The question is simple: for which share of Ta replaced by Hf does the mean nearest-neighbour distance of TaC (rock salt) come to 2.278 Å, within a margin of 0.004 Å? Calculations with PET-OMAD-S in UPET supply the answer. The calculations can only be run at a fixed set of settings, however: 0, 25, 50, 75 and 100 %.

We begin at 25 %, which yields 2.237 Å.

Too low, then. Since one result says nothing about the direction of change, a further run follows at 0 %, producing 2.220 Å.

The linear estimate from the two latest runs is about 85 %. Running at 75 %, the nearest possible setting, gives 2.280 Å.

Close enough to the target of 2.278 Å, that result ends the search.

For reference, all the runs are gathered in the table that follows, in the order they were made.

| share replaced (%) | mean nearest-neighbour distance (Å) |
|---|---|
| 25 | 2.237 |
| 0 | 2.220 |
| 75 | 2.280 |